## Setting the volume per atom of AlB3AsN3 (P3m1) by pressure

For AlB3AsN3 (P3m1), the pressure is sought that brings the volume per atom to 10.61 Å³, within 0.05 Å³, using GFN1-xTB calculations in tblite. Calculations are available only at 0, 1, 2 and 4 GPa.

Run one, at 1 GPa: 10.89 Å³. So far the result is too high. Because pressure lowers the volume per atom, the search moves to 2 GPa. The result there is 10.62 Å³. This matches the target within the tolerance. The search ends here, after two runs.